# Dependence of the mean nearest-neighbour distance of Al2CoCu (P4/mmm) on pressure

The question addressed here is at which pressure the mean nearest-neighbour distance of Al2CoCu (P4/mmm) comes to 2.466 Å within 0.002 Å. Calculations with PBEsol in VASP 6.6.1 provide the answer. Runs can be carried out at 0, 2.5, 5, 7.5 and 10 GPa, and at no other setting.

The opening run is made at 10 GPa and gives 2.434 Å. Physical reasoning fixes the next step. The present value is too low, and pressure usually brings the atoms closer together, so the search continues with 5 GPa, giving 2.454 Å.

The last two runs, joined by a straight line, point to roughly 2.0 GPa. At 2.5 GPa, the closest setting that can be used, the result is 2.465 Å. With the result inside the tolerance, the search is complete after three runs.